The task is to find which of 10 films that contain hafnium has a work function of 3.87 eV, give or take 0.07 eV. Each candidate is calculated in turn with PBE, using VASP 6.6.1.

Previous calculations have established the mean nearest-neighbour distance of every candidate. These values are collected in the following table.

```
candidate          crystal structure                    film  mean nearest-neighbour distance (Å)
HfTi2Ni3(100)                      –  8 Å, Hf at the surface                               2.5111
ZrHf2C3(10-10)                 P-3m1                  11.4 Å                               2.2226
HfCdAu2Sn2(11-20)                R3m                   6.9 Å                               2.8068
HfCoNiSi2(100)                 I-4m2                   5.6 Å                               2.3341
HfTiN2(110)                   P4/mmm                   4.4 Å                               2.1231
Hf6C5(110)                      C2/m                   9.4 Å                               2.1838
ZrHfNiP(010)                  P2_1/m                   5.4 Å                               2.4563
Hf5NbC6(010)                    C2/m                   9.8 Å                               2.1874
HfTiSi4(001)                    P2/c                   6.1 Å                               2.5101
Hf3CN2(10-10)                  P-3m1                   8.4 Å                               2.1376
```

In earlier results for films that contain hafnium, the mean nearest-neighbour distance and the work function have mostly risen together, so that a larger mean nearest-neighbour distance meant a larger work function. The search follows this trend. First in line is HfCoNiSi2(100), with a result of 4.57 eV. The result is above the target. Turning to a crystal with a smaller mean nearest-neighbour distance, we pick Hf3CN2(10-10) (2.1376 Å) and get 3.84 eV. This is close enough to the target of 3.87 eV, so this crystal is the one the search was looking for, found after two runs.